Which crystal has a band gap of 0.838 eV, within 0.050 eV? There are 12 crystals of space group R3m that contain selenium to choose from. We calculate the band gap for one at a time, with PBE in Quantum ESPRESSO. Structure relaxation was done earlier, with PBEsol. The mean atomic mass is known in advance for each crystal. Here are the values.

```
candidate  mean atomic mass (u)
Mg5Se2S3                     38
NaSbTeSe                     88
ZnPbTeSe                    120
MnCdSeS                      70
ZnSe                         72
Hg2TeSe                     152
Pb2TeSe                     155
Cd7Se2S5                     79
NaBiTeSe                    110
NaAsTeSe                     76
NaPTeSe                      65
Hg7Se2S5                    123
```

Earlier results for crystals of space group R3m that contain selenium show that those with a higher mean atomic mass mostly have a smaller band gap. We use this to choose the next candidate.

We start with Mg5Se2S3. The result is 2.690 eV.

The result lies above the target. So we turn to Hg7Se2S5, which has a higher mean atomic mass of 123 u. Its value is 0.000 eV.

The last two results define a straight line. On it, the target falls at a mean atomic mass of about 97 u. NaSbTeSe comes closest, with 88 u, and gives 0.842 eV.

This matches the target of 0.838 eV, so this crystal is the answer.